**Finding a suitable band gap among crystals that contain zinc**

I wanted to find out which of 12 crystals that contain zinc had a band gap of 1.994 eV, within 0.050 eV. The candidates were calculated one at a time with LDA in FLEUR. Before these calculations, all structures had been relaxed with PBEsol.

Before the search began, the mean atomic mass of each candidate was known. It is given below.

```
candidate     structure  mean atomic mass (u)
MgZn3O4            Amm2                  35.6
MgZn3Te4          P-43m                  91.4
GdZnTl         P6_3/mmc                 142.3
MgZn3Se4          P-4m2                  67.0
MnZnS2              R3m                  46.1
ZnSe             P6_3mc                  72.2
Zn2Pb      antifluorite                 112.7
Zn3HgS4           P-4m2                  65.6
MgZnO2             Cmmm                  30.4
Sc2ZnPt         Heusler                  87.6
ScZnAu6          P4/mmm                 161.5
MgZnTe2             R3m                  86.2
```

Earlier results showed a trend for crystals that contain zinc: those with a higher mean atomic mass mostly had a smaller band gap. This guided which candidate was tried.

1. The search began with MgZnTe2. Its band gap came out as 1.183 eV.
2. This was too low, so a crystal with a lower mean atomic mass was chosen next: MnZnS2, whose mean atomic mass was 46.1 u. It gave 0.000 eV.
3. The result for MnZnS2 moved away from the target, against the rule of thumb, which showed that the mean atomic mass was not all that mattered. The search continued. To bring the value up, a candidate with a lower mean atomic mass was needed. The choice was MgZnO2, at 30.4 u, and its result was 1.965 eV.

This identified the crystal that had been sought, so no more candidates were checked.